Using SevenNet-l3i5+D3(BJ) in SevenNet, we calculate the surface energy of 11 films that contain yttrium one by one until one comes within 0.060 J/m² of 0.624 J/m². For each candidate, the mean nearest-neighbour distance is already known from earlier calculations:

| candidate | crystal structure | film | mean nearest-neighbour distance (Å) |
|---|---|---|---|
| YSc2In2N5(100) | C2/m | 4.7 Å | 2.102 |
| YClO(100) | P4/nmm | 3.9 Å | 2.387 |
| Y2O3(0001) | R-3c | 10.0 Å | 2.178 |
| YF3(010) | Pnma | 10.4 Å | 2.277 |
| GdY2N3(11-20) | P-3m1 | 3.4 Å | 2.173 |
| LaYO3(11-20) | P3m1 | 3.8 Å | 2.187 |
| YAl2N3(100) | P2_1/m | 11.1 Å | 1.954 |
| YTaO4(010) | P2/c | 5.5 Å | 1.955 |
| YSc2In3N6(100) | C2/m | 13.9 Å | 2.274 |
| YTaPb2O6(010) | Amm2 | 12.4 Å | 2.069 |
| YAlO3(11-20) | R-3c | 10.5 Å | 1.942 |

To choose among the candidates, we lean on earlier results for films that contain yttrium. In those, a larger mean nearest-neighbour distance mostly came with a lower surface energy.

Our first calculation is for LaYO3(11-20). The result is 1.137 J/m². To bring the value down, we choose a crystal with a larger mean nearest-neighbour distance, namely YSc2In3N6(100) (2.274 Å). The result is 1.337 J/m². YSc2In3N6(100) does not follow the rule of thumb: its result moved away from the target. So the mean nearest-neighbour distance is not everything, and we continue. To bring the value down, we choose a crystal with a larger mean nearest-neighbour distance, namely YClO(100) (2.387 Å). The result is 0.540 J/m². Since that falls short, we go for a smaller mean nearest-neighbour distance. YF3(010), with a mean nearest-neighbour distance of 2.277 Å, gives 0.662 J/m². The result falls inside the tolerance, so this crystal is the one we were after.